The question here is which pressure brings the mean nearest-neighbour distance of YPtSb (half-Heusler) to 2.847 Å, with a tolerance of 0.001 Å. The runs were done with rSCAN in VASP 6.6.1. We can run the calculations at 0, 0.5, 1, 1.5 and 2 GPa, and at no other settings.

The first run, at 0 GPa, gives 2.851 Å.

Our value is too high. It is known that pressure usually brings the atoms closer together. Following that, we try 0.5 GPa and obtain 2.847 Å. This is within the tolerance, so the search ends here.